We look among 14 crystals of space group I4/mmm for one with a density of 3.219 g/cm³, within 0.200 g/cm³. The density is calculated with PBE+D3(BJ) in VASP, one candidate after another.

The table below gives the mean atomic mass of each candidate, which is known beforehand.

| candidate | mean atomic mass (u) |
|---|---|
| MoAs2 | 81.9 |
| NaSn2 | 86.8 |
| MgN2 | 17.4 |
| WN | 98.9 |
| Zr2CS2 | 51.7 |
| LiCuO | 28.8 |
| SrN2 | 38.5 |
| TiF4 | 24.8 |
| BiI2 | 154.3 |
| CaSi2 | 32.1 |
| Mg2ZnO3 | 27.0 |
| CaN2 | 22.7 |
| SnCl4 | 52.1 |
| Ca4CI4 | 75.5 |

We know from earlier results that, within crystals of space group I4/mmm, a higher mean atomic mass usually comes with a higher density, and we let this guide the choice. Our first calculation is for LiCuO, and the result is 4.299 g/cm³. Since the value is too high, we choose MgN2, which has a lower mean atomic mass of 17.4 u. The calculation yields 2.985 g/cm³. Drawing a straight line through the last two results, we expect the target near a mean atomic mass of 19.4 u. The closest remaining candidate is CaN2 (22.7 u), which yields 3.009 g/cm³. We are below the target, so a crystal with a higher mean atomic mass comes next. For TiF4, with 24.8 u, the value is 3.241 g/cm³. With this value inside the tolerance, the search is complete after four runs, and this crystal is the one sought.